We search for the share of In replaced by Ga that brings the volume per atom of In8SbAsP6 (Cm) to 27.621 Å³ within 0.300 Å³, using AM05 in SIESTA. The setup permits calculations at 0, 25, 62.5, 75 and 100 % and at no other settings.

At 75 %, the first run yields 23.216 Å³. The value falls short of the target. A single run gives no direction, so we try 100 % next and get 21.864 Å³. The change goes the wrong way. The next run, at 25 % on the other side, gives 25.941 Å³. The direction is right and the step too small. A run further on, at 0 %, yields 27.412 Å³. That meets the target of 27.621 Å³ within the tolerance, and the search stops.